A crystal with the wanted longitudinal speed of sound among crystals that contain zinc

We look for a crystal among 10 crystals that contain zinc with a longitudinal speed of sound of 3.8 km/s, to within 0.1 km/s. Each run covers one candidate, with Stillinger-Weber in LAMMPS.

Known mean atomic masses of the candidates:

```
candidate          mean atomic mass (u)
Zn4TeSeS2 (Cm)                    66.53
Zn4HgTeSe4 (Imm2)                 90.56
Zn5Te2Se2S (Cm)                   77.21
ZnCd3Se4 (P2_1)                   89.81
ZnHg3Te2SeS (Cm)                 129.17
Zn6Te4SeS (P3)                    84.48
Zn3Hg5Se4S4 (Cm)                 102.70
ZnTe (R3m)                        96.49
Zn3CdTeS3 (P3m1)                  66.54
ZnCd2Te3 (Imm2)                  112.17
```

Among crystals that contain zinc, a higher mean atomic mass has mostly gone with a lower longitudinal speed of sound in earlier results, and the choice follows this.

We start with ZnCd2Te3. Its longitudinal speed of sound comes out as 3.5 km/s. The result is below the target, so the next candidate has a lower mean atomic mass. Zn3Hg5Se4S4, at 102.70 u, gives 3.8 km/s. That matches the target of 3.8 km/s, so this crystal is the one sought. The search ends after two runs.